Identifying a crystal with a target density among crystals of space group Cmmm

The task was to identify which of 9 crystals of space group Cmmm has a density of 5.639 g/cm³ within 0.200 g/cm³. The density was computed successively for individual candidates with PBE in VASP 6.6.1. For all candidates, the mean atomic mass is known in advance, as listed below.

```json
[
  {"candidate": "CaSi2N2", "mean atomic mass (u)": 24.85},
  {"candidate": "Zr5N", "mean atomic mass (u)": 78.35},
  {"candidate": "NaIr", "mean atomic mass (u)": 107.61},
  {"candidate": "KPd2Se2I", "mean atomic mass (u)": 89.46},
  {"candidate": "Si2Ge", "mean atomic mass (u)": 42.93},
  {"candidate": "NdMo", "mean atomic mass (u)": 120.09},
  {"candidate": "Al3N", "mean atomic mass (u)": 23.74},
  {"candidate": "Hf3Br2", "mean atomic mass (u)": 139.06},
  {"candidate": "Al3Pd2Si", "mean atomic mass (u)": 53.65}
]
```

Earlier results for crystals of space group Cmmm show that those with a higher mean atomic mass mostly have a higher density. This trend was used to guide the choice among the candidates.

The calculation for CaSi2N2, taken first, gives 1.947 g/cm³. To raise the result, we selected a crystal with a higher mean atomic mass: Zr5N, at 78.35 u. Its calculation yields 5.724 g/cm³. This agrees with the target of 5.639 g/cm³ within the tolerance, so this crystal is the one sought, identified after two runs.